Determination of the biaxial strain in the (0001) plane yielding a specified shear modulus for Ge2TeS (R3m)

The question is at which biaxial strain in the (0001) plane the shear modulus of Ge2TeS (R3m) comes to 21.7 GPa, within 0.6 GPa. It was answered by calculations with rev-vdW-DF2 using Quantum ESPRESSO. Results can be obtained at -0.5, 0, +0.5 and +1 %, and at no other settings.

At 0 %, the first calculation yielded 24.8 GPa. As the value was too high and the direction of change was not yet known, a second run was made at +1 %. It gave 14.8 GPa. A linear estimate from the last two runs places the target near +0.31 %. The run was made at +0.5 %, the closest setting available, and gave 21.8 GPa. With this, the target was reached to within the tolerance after three runs in total.